### Worked example: a target effective hole mass among crystals of three elements

Exercise: which of 9 crystals of three elements has an effective hole mass of 2.1 mₑ, within 0.1 mₑ? The effective hole mass is calculated with LAK in VASP, one candidate at a time. Structures: relaxed with rev-vdW-DF2 before the calculations reported here. From earlier calculations, the candidates have the following values of band gap.

| candidate | band gap (eV) |
|---|---|
| B2CS (P3m1) | 1.990 |
| ScB5N6 (Cm) | 3.638 |
| Sc4GeTe7 (P-3m1) | 0.618 |
| Ge2SeS (Pmn2_1) | 1.096 |
| B5SbN6 (Cm) | 3.139 |
| AlB5N6 (Cm) | 3.296 |
| ZnSn3O4 (P4mm) | 1.330 |
| B2SeC (P3m1) | 1.121 |
| Ge3SnSe4 (Pm) | 0.884 |

Earlier results for crystals of three elements show that a larger band gap mostly goes with a larger effective hole mass. This guides the choice.

The first candidate is B2SeC, with an effective hole mass of 0.3 mₑ. Since the value is too low, ScB5N6 follows, its band gap being larger at 3.638 eV. It yields 2.1 mₑ. This crystal meets the tolerance and ends the search.